Which of the 11 crystals that contain indium reaches a band gap of 0.91 eV, within 0.10 eV? We answer this by calculating candidates one at a time with MS2 in GPAW 26.7.0. The crystal structures were relaxed beforehand with r2SCAN, a different method from the one used for these values. The mean atomic mass is already known for each candidate and is listed in the table below.

| candidate | mean atomic mass (u) |
|---|---|
| CaIn3 (Cu3Au type) | 96 |
| InAgTeS (I2_12_12_1) | 96 |
| InCu2 (P6_3/mmc) | 81 |
| ScGa2InN4 (P4mm) | 44 |
| AlInCu2O4 (C2/m) | 42 |
| Sc2AlInSi4O14 (C2) | 26 |
| InTlTe2 (I4/mcm) | 144 |
| KInP2S7 (C2) | 40 |
| Y2ScInN4 (P4mm) | 49 |
| Ga2In2Sb3P (Amm2) | 96 |
| InTlB2O6 (R-3) | 44 |

For crystals that contain indium, previous results suggest that the mean atomic mass and the band gap tend to move in opposite directions: a higher mean atomic mass mostly means a smaller band gap. The search makes use of this.

1. The first candidate is CaIn3, and its band gap comes out as 0.00 eV.
2. The target lies higher, so we went to a crystal with a lower mean atomic mass: InCu2, at 81 u, which gives 0.00 eV.
3. This falls short of the target. A candidate with a lower mean atomic mass is needed, and Y2ScInN4, with a mean atomic mass of 49 u, gives 0.72 eV.
4. Too low. We therefore moved to a lower mean atomic mass and took ScGa2InN4, with 44 u. It yields 1.00 eV.

The result lies close enough to 0.91 eV, which makes this crystal the one we wanted. The search ended after four runs.